At which strain along [010] under uniaxial stress does the uniaxial stress of BaZrHfPbO6 (Pmmm) reach -4.78 GPa, within 0.40 GPa? We answer this with a series of PBEsol calculations in the unnamed plane-wave code. Only the settings -2, -1, +1 and +2 % were available for the calculations, and any answer must be drawn from them.

The first run, at +2 %, gives 4.35 GPa.
The value so far was too high. Because more stretching needs more tensile stress, the next run used -1 %, which gave -2.25 GPa.
A linear estimate from the last two runs points to about -2.2 %, so we run at -2 %, the closest available setting, and obtain -4.55 GPa.
This lies within the tolerance, so the search ends here.